Goal: find the pressure at which Cd5TeSe2S2 (I-4m2) has a lattice parameter a of 4.2401 Å (±0.0030 Å). All runs used Stillinger-Weber in LAMMPS 22 Jul 2025. Runs are only available at 0, 0.5, 1 and 2 GPa.

A first run at 2 GPa gives 4.2040 Å. So far the result is too low. Because pressure usually shortens the lattice parameters, the setting moves to 0.5 GPa, which gives 4.2419 Å. That meets the target of 4.2401 Å within the tolerance, so no further runs are needed.